Among 12 crystals of space group R-3m that contain iodine, we want the one that reaches a volume per atom of 21.22 Å³, within 0.70 Å³. We compute the volume per atom with PBE+D3(BJ) in VASP, one crystal after another.

The table gives the mean atomic mass of each candidate, which we know from the start:

| candidate | mean atomic mass (u) |
|---|---|
| InCuI4 | 114.3 |
| GeBi2I2 | 148.9 |
| LiICl2 | 51.2 |
| HfIN | 106.5 |
| Cd2I3Cl | 106.8 |
| La2TeI2 | 131.8 |
| CdPbI4 | 137.9 |
| Ce2TeI2 | 132.3 |
| PbI2 | 153.7 |
| ZrIN | 77.4 |
| NiI2 | 104.2 |
| P5I2 | 58.4 |

Earlier results for crystals of space group R-3m that contain iodine show that those with a higher mean atomic mass mostly have a larger volume per atom. We use that to pick which candidate to try.

We begin with NiI2 and get 28.37 Å³. That lands too high. We choose ZrIN, which has a lower mean atomic mass of 77.4 u, and get 20.63 Å³. So this is the crystal we are looking for, and we stop after two runs.